The pressure is adjusted until the mean nearest-neighbour distance of HfTi2Pb3O9 (Cmmm) lies within 0.001 Å of 2.086 Å. Each run uses PBEsol as implemented in VASP. Only the settings 0, 2, 4, 6 and 8 GPa are accessible in the calculations.

Starting at 8 GPa, the calculation returns 2.073 Å. The value obtained so far was too low. It is known that pressure usually brings the atoms closer together. The next run therefore used 4 GPa, on the side this points to. It gave 2.082 Å.

A straight line through the last two runs reaches the target at about 2.2 GPa. The nearest available setting is 2 GPa, which gives 2.086 Å. With this result, the target of 2.086 Å is met within the tolerance. The search is complete.